The search seeks, among 9 crystals that contain zinc, one with a minimum direct gap of 3.0 eV to within 0.1 eV, calculating each candidate in turn with revTPSS in VASP 6.6.1. All structures are those obtained by prior relaxation with PBE. Each candidate's mean atomic mass, known in advance, is given below.

```
candidate   structure  mean atomic mass (u)
ZnCdTeSe   I2_12_12_1                    96
K2ZrZnO4        F-43m                    37
MgZn5O6            R3                    37
ZnIn2O4        spinel                    51
Zn7Te5Se2         R3m                    90
Sc2ZnO4        spinel                    31
Ba3ZnP2S       P4/mmm                    82
ScZnGaO4          R3m                    35
K2ZrZnSe4       F-43m                    69
```

For crystals that contain zinc, earlier results indicate that the minimum direct gap mostly falls as the mean atomic mass rises: a higher mean atomic mass usually means a smaller minimum direct gap. This informs the selection.

Calculation begins with K2ZrZnO4, whose minimum direct gap is 2.3 eV.

Too low, so the search turns to a lower mean atomic mass, choosing Sc2ZnO4 (31 u), which gives 3.0 eV.

This crystal is therefore the one sought, and the search ends.